Finding the biaxial strain in the (001) plane that gives Pt2Si (I4/mmm) a chosen c-axis Drude plasma energy

r2SCAN calculations in the unnamed plane-wave code are used to find the biaxial strain in the (001) plane at which the c-axis Drude plasma energy of Pt2Si (I4/mmm) equals 9.764 eV to within 0.090 eV. Runs are available at -3, -1.5, 0, +1.5 and +3 % and at no other settings.

The search opens with a run at 0 %, which gives 9.288 eV.

That is below the target. To learn which way to go we need a second point, and at +1.5 % the result is 8.600 eV.

The linear estimate from the last two runs is about −1.0 %. The nearest setting we can use is −1.5 %, and it gives 9.548 eV.

Since the last step helped but did not go far enough, we move on in the same direction to −3 %. The result is 9.769 eV.

The result is close enough to the target of 9.764 eV, and no further runs are needed.